# Finding the pressure that gives Sr2NbWO6 (P4/m) the wanted lattice parameter a

To find the pressure that gives Sr2NbWO6 (P4/m) a lattice parameter a of 5.53 Å (within 0.01 Å), I ran UPET with PET-OMAD-S at several settings. The calculations can only be done at 0, 4, 8 and 12 GPa, so those are the values to pick from.

The starting point was 0 GPa, which gave 5.65 Å. We are too high at this point. It is known that pressure usually shortens the lattice parameters. That points to 8 GPa, which gives 5.57 Å. A straight line through the two latest results hits the target near 12.0 GPa. The nearest setting is 12 GPa, and there the result was 5.53 Å. This lies within the tolerance of the target. The search took three runs.